Which of 11 crystals of space group R-3m has a band gap of 5.63 eV within 0.20 eV? Candidates calculated in turn with r2SCAN using GPAW 26.7.0. Formation energy for each candidate, from earlier calculations:

```json
[
  {"candidate": "Nb2WMo2", "formation energy (eV/atom)": -0.090},
  {"candidate": "WMo", "formation energy (eV/atom)": 0.429},
  {"candidate": "TaW6Mo", "formation energy (eV/atom)": -0.054},
  {"candidate": "Na4HgP2", "formation energy (eV/atom)": -0.471},
  {"candidate": "CaAs2C", "formation energy (eV/atom)": 0.119},
  {"candidate": "LuOF", "formation energy (eV/atom)": -4.126},
  {"candidate": "BaSrHfSnO6", "formation energy (eV/atom)": -3.045},
  {"candidate": "K4CdSb2", "formation energy (eV/atom)": -0.560},
  {"candidate": "CaP2C", "formation energy (eV/atom)": -0.132},
  {"candidate": "GaInSe2", "formation energy (eV/atom)": -0.485},
  {"candidate": "Cs4Ni3HgF12", "formation energy (eV/atom)": -2.497}
]
```

Guide for the search: in earlier results for crystals of space group R-3m, band gap mostly falls as formation energy rises, a higher formation energy going with a smaller band gap.

The first candidate, TaW6Mo, gives 0.00 eV.

Below target, so lower formation energy next: LuOF, formation energy -4.126 eV/atom, gives 5.68 eV.

This is the crystal sought. Search closed.